## Candidate search for a given minimum direct gap among crystals of space group Cm

The question is which of 14 crystals of space group Cm reaches a minimum direct gap of 2.3 eV within 0.1 eV. Calculations with r2SCAN in VASP address one candidate at a time. All crystal structures come from a prior relaxation with PBE. Candidates and their known mean atomic mass:

```json
[
  {"candidate": "ScGaIn2N4", "mean atomic mass (u)": 50.0},
  {"candidate": "Si7Ge3", "mean atomic mass (u)": 41.4},
  {"candidate": "In2GeSnO7", "mean atomic mass (u)": 48.5},
  {"candidate": "Si4GeC5", "mean atomic mass (u)": 24.5},
  {"candidate": "Ga2SiGeO7", "mean atomic mass (u)": 32.0},
  {"candidate": "Al5InAs3P3", "mean atomic mass (u)": 47.3},
  {"candidate": "Tl6SbAsO6", "mean atomic mass (u)": 108.5},
  {"candidate": "In2Cd3SiO8", "mean atomic mass (u)": 51.6},
  {"candidate": "Ge2SnSe3", "mean atomic mass (u)": 83.5},
  {"candidate": "GePb4Te2Se3", "mean atomic mass (u)": 139.4},
  {"candidate": "AlGa3In2P6", "mean atomic mass (u)": 54.3},
  {"candidate": "ScAlGaInSe6", "mean atomic mass (u)": 73.0},
  {"candidate": "SiGe2Sn3C6", "mean atomic mass (u)": 50.1},
  {"candidate": "La2TaPO8", "mean atomic mass (u)": 51.5}
]
```

Guide for the choice: in earlier results on crystals of space group Cm, those with a higher mean atomic mass mostly had a smaller minimum direct gap.

1. Candidate 1, GePb4Te2Se3: minimum direct gap 0.7 eV.
2. The value is too low. Ge2SnSe3, with a lower mean atomic mass of 83.5 u, comes next and gives 0.2 eV.
3. Ge2SnSe3 moves the value away from the target. The rule of thumb fails here, and mean atomic mass is not the only factor. The search continues. To raise the value, a candidate with a lower mean atomic mass is taken: Si4GeC5, at 24.5 u. The result is 2.4 eV.

This crystal satisfies the search for 2.3 eV. Total: three runs.